Target for In5Sb2P3 (Cm): a formation energy of −0.3373 eV/atom, within 0.0100 eV/atom. I vary the share of In replaced by Al and calculate each setting with PBE in SIESTA 5.4.2. I can only run the calculations at 0, 40, 60, 80 and 100 %.

First run at 100 %: −0.4050 eV/atom. The first run already sat at an end of the available settings and gave a value that is too low. Only one direction is left to try. I took 80 %, which gives −0.3443 eV/atom. That is within the tolerance, so I stop here after two runs.